The aim is to find the biaxial strain in the (0001) plane that brings the volume per atom of Cu3Ru2 (R-3m) to 12.843 Å³ within 0.010 Å³, using CHGNet 0.3.0 calculations performed in the chgnet package. The available runs are restricted to the settings -1.5, -1, -0.5 and 0 %.

A first calculation at 0 % gives 12.967 Å³. It is known that stretching a crystal usually gives it more volume. With the present value too high, the appropriate next setting is -0.5 %, and it gives 12.901 Å³. A linear estimate from the last two runs places the target near -0.94 %. The closest setting available, -1 %, yields 12.838 Å³. The value is within the tolerance of the target, so the search stops here, after three runs in total.